## Exercise: searching films that contain tellurium for a wanted electron affinity

Exercise: which of 14 films that contain tellurium has an electron affinity of 4.177 eV, within 0.050 eV? The electron affinity is calculated with PBE in VASP 6.6.1, one candidate at a time. The table lists the band gap for each candidate. These values come from earlier calculations.

\begin{tabular}{lrrr}
\hline
candidate & crystal structure & film & band gap (eV) \\
\hline
CdPbTe2(10-10) & R-3m & 7.8 Å & 0.796 \\
Al2TeC(11-20) & R3m & 5.5 Å & 0.187 \\
MgZnCdTe3(11-20) & P3m1 & 9.1 Å & 1.767 \\
Na2Li4Te3(110) & – & 8 Å, Li at the surface & 2.064 \\
Pb4TeSeS2(11-20) & R3m & 6.6 Å & 0.728 \\
Cd3TeSeS(010) & Cm & 4.4 Å & 1.998 \\
CdSnTe3(11-20) & R3m & 8.8 Å & 0.755 \\
Be3CdTe2S2(11-20) & R3m & 5.9 Å & 1.598 \\
KNaTe(001) & Pnma & 18.7 Å & 1.810 \\
BeTe(11-20) & wurtzite & 8.0 Å & 2.436 \\
Ge2TeS(010) & Cm & 4.0 Å & 1.043 \\
MgZn2CdTe4(010) & Cm & 6.7 Å & 1.774 \\
Zn2Cd2Te3Se(11-20) & R3m & 8.9 Å & 1.417 \\
Cd2TeSe(11-20) & R3m & 4.5 Å & 1.906 \\
\hline
\end{tabular}

Earlier results for films that contain tellurium show that those with a larger band gap mostly have a smaller electron affinity. We use this to choose the next candidate.

1. The first candidate is CdPbTe2(10-10). Its electron affinity comes out as 4.115 eV.
2. We are too low. A crystal with a smaller band gap should help. Pb4TeSeS2(11-20) has 0.728 eV and gives 3.894 eV.
3. For Pb4TeSeS2(11-20) the value moved the wrong way. The rule of thumb fails here. The band gap alone does not decide the result. We continue. We are too low. A crystal with a smaller band gap should help. Al2TeC(11-20) has 0.187 eV and gives 4.161 eV.

Done. Al2TeC(11-20) gives 4.161 eV, which meets the target of 4.177 eV.